The runs below search 10 crystals of three elements for one whose longitudinal speed of sound is 8.63 km/s, allowing 0.20 km/s either way. Each run covers one candidate and uses PET-OMAD-S+D3(BJ) in UPET.

The table below lists the mean atomic mass of each candidate, which was known before the search began.

```
candidate  structure  mean atomic mass (u)
Sr4Se3S        Pm-3m                  77.4
ZnCd3Se4          Pc                  89.8
Si7PbC8           Pm                  31.2
ZnCd3Se4        P2_1                  89.8
Ge3Sn3N8         P-6                  49.0
InPS4            I-4                  45.7
Hf3Si3N8         P-6                  52.3
Sc3Ga2N5        C2/m                  34.4
GaInP2         P-4m2                  61.6
ZnBeS2        Pmc2_1                  34.6
```

Among crystals of three elements, earlier results suggest that the longitudinal speed of sound mostly falls as the mean atomic mass rises. The search uses this to choose the next candidate.

First, InPS4 is calculated. Its longitudinal speed of sound is 4.06 km/s.

The last result is too low, so a crystal with a lower mean atomic mass is next: Sc3Ga2N5, whose mean atomic mass is 34.4 u. It gives 8.53 km/s.

This crystal meets the target of 8.63 km/s, which ends the search.